### GeN2 (Pa-3): setting the maximum zone-centre phonon frequency without LO shift through the choice of pressure

The question is at which pressure the maximum zone-centre phonon frequency without LO shift of GeN2 (Pa-3) reaches 1036.5 cm⁻¹, within 3.0 cm⁻¹. I approached it with r2SCAN calculations in the unnamed plane-wave code. No settings other than 0, 5, 10, 15 and 20 GPa can be used for the runs.

At 0 GPa, the calculation gives 983.7 cm⁻¹. An extreme setting was used first, and the value it produced is too low. The remaining options are all on one side, so the next run is at 10 GPa, with the result 1019.3 cm⁻¹. A straight line through the last two runs reaches the target at about 14.8 GPa. The nearest available setting is 15 GPa, which gave 1036.0 cm⁻¹. With the result inside the tolerance, the search stops at this point.